For 12 crystals of four elements, the formation energy is calculated with PBE in VASP, candidate by candidate, until one reaches -1.52 eV/atom within 0.08 eV/atom. Each candidate's mean atomic mass is available in advance and appears in the table below.

| candidate | mean atomic mass (u) |
|---|---|
| CoPbSO (Cmcm) | 78.5 |
| K2Nb2Se3O3 (R3m) | 54.9 |
| HgPbTeSe (Pmm2) | 153.6 |
| CoPtAsI (P3m1) | 114.0 |
| AlGaSbN (Pc) | 58.1 |
| ScIn2Cu3O6 (C2/m) | 46.8 |
| HfTi4Ta5Si6 (Amm2) | 90.2 |
| Cr2GaAuO4 (C2/m) | 54.3 |
| TmFeNiSi3 (I4/mmm) | 61.3 |
| CaHfTa2O8 (P2) | 59.0 |
| Mg6ZnCdO8 (C2/m) | 28.2 |
| Li2ScTaRh4 (R-3m) | 81.4 |

In crystals of four elements, the formation energy is mostly higher when the mean atomic mass is higher, as earlier results show. The search uses this trend to pick candidates.

First calculated is Mg6ZnCdO8. Its formation energy comes out as -2.30 eV/atom.

Since the value is below the target, a crystal with a higher mean atomic mass is chosen next. This is K2Nb2Se3O3, at 54.9 u, and it gives -1.50 eV/atom.

This crystal is the one that was looked for, and the search ends after two runs.